## PtS (P4_2/mmc): finding the pressure that gives a wanted lattice parameter c

We looked for the pressure at which the lattice parameter c of PtS (P4_2/mmc) comes to 6.106 Å, allowing a tolerance of 0.001 Å. Each run used PBEsol in GPAW. Bear in mind that we can only look at 0, 3, 6 and 12 GPa, since those are the settings for which runs can be done here.

A first calculation at 0 GPa yields 6.078 Å. The first run sat at one end of the available settings and its value came out too low. That leaves only the settings on one side, so the next run uses 6 GPa, which gives 6.086 Å. The last step went the right way but not far enough, so the next run is at 12 GPa, further on. It gives 6.106 Å. That is close enough to the target of 6.106 Å, and the search ends.